### Finding the pressure at which TaIrO4 (P2_1/c) reaches a given lattice parameter b

The task is to find the pressure at which TaIrO4 (P2_1/c) has a lattice parameter b of 4.9278 Å, within 0.0050 Å. For this, calculations are made with r2SCAN+D3(BJ)-ATM in the unnamed code. For this question, the settings at which runs can be carried out are 0, 5, 10, 15 and 20 GPa, and no others.

First, the calculation is run at 0 GPa, giving 4.9525 Å. The result obtained so far is too high. This can be corrected by using the fact that pressure usually shortens the lattice parameters. On that basis 5 GPa is chosen, giving 4.9256 Å. This is within the tolerance, so the search is complete. For exactly 4.9278 Å, a setting of about 4.59 GPa would be needed, if the runs are interpolated.